**Step by step: reaching a chosen volume per atom in WMoTe4 (P-6m2) by changing the strain along [1-100] under uniaxial stress**

Our question is simple to state: what strain along [1-100] under uniaxial stress brings the volume per atom of WMoTe4 (P-6m2) to 25.15 Å³, to within 0.02 Å³? Calculations with vdW-DF-cx in SIESTA 5.4.2 will tell us. Runs are available at -0.8, 0, +0.8 and +1.6 % and at no other settings.

A first calculation at 0 % yields 25.11 Å³. The result is too low, and stretching a crystal usually gives it more volume. Following that, we choose +0.8 % for the next run and obtain 25.22 Å³. The search ends without a match. The settings 0 % and +0.8 % sit next to each other, and the target of 25.15 Å³ falls between their results, yet both miss the tolerance. Of the two, 0 % comes closest with 25.11 Å³. If we draw a straight line between the two results, it meets the target at roughly +0.29 %.